The question is at which pressure the lattice parameter a of LaLuAl2O6 (P4/mmm) reaches 3.699 Å, within 0.001 Å. We answer it with PBEsol calculations in VASP. Each run must use one of the settings 0, 1.5, 3 and 4.5 GPa. Other settings are not available.

We start at 0 GPa and obtain 3.707 Å. Known from physics: pressure usually shortens the lattice parameters. With the current value too high, the search moves to 1.5 GPa and obtains 3.699 Å. Since this value is within the tolerance, we stop here, after two runs.